**How to pick, from crystals with the rock-salt structure that contain sulfur, a crystal with a chosen transverse speed of sound**

Which of 12 crystals with the rock-salt structure that contain sulfur has a transverse speed of sound of 4.1 km/s, within 0.1 km/s? We calculate the transverse speed of sound with MACE-MPA-0 in MACE, one candidate at a time. Each candidate's mean atomic mass is known in advance and appears in the table.

```
candidate	mean atomic mass (u)
AuS	115
SnS	75
ScS	39
ZnS	49
MgS	28
EuS	92
GeS	52
MnS	43
CdS	72
HgS	116
NiS	45
PbS	120
```

Earlier results for crystals with the rock-salt structure that contain sulfur show that those with a higher mean atomic mass mostly have a lower transverse speed of sound. We can use this to guide our choice.

Starting with EuS, we get a transverse speed of sound of 2.5 km/s. The result is below the target. Following the rule of thumb, we move to a lower mean atomic mass and choose MgS (28 u), which gives 4.3 km/s. If the mean atomic mass and the result were linked by a straight line, the target would sit at about 35 u. We choose ScS, whose mean atomic mass of 39 u is closest, and get 4.1 km/s. We are now close enough to the target of 4.1 km/s, and this crystal is the one we wanted.